# The biaxial strain in the (111) plane at which ZnSe (zinc blende) attains a specified strain normal to the plane

The aim is to find the biaxial strain in the (111) plane at which ZnSe (zinc blende) attains a strain normal to the plane of -1.32 % (tolerance 0.10 %). Calculations with PBEsol in Quantum ESPRESSO are used to answer this. Calculations are available only at the following settings: -2, -1, +1 and +2 %.

The run at +1 % returns -0.66 %. At this stage the result is too high. It is known that a crystal that is stretched in a plane usually gets thinner across it. The search therefore moves to +2 %, where the value is -1.28 %. The value is sufficiently close to the target of -1.32 %, and the search is complete after two runs.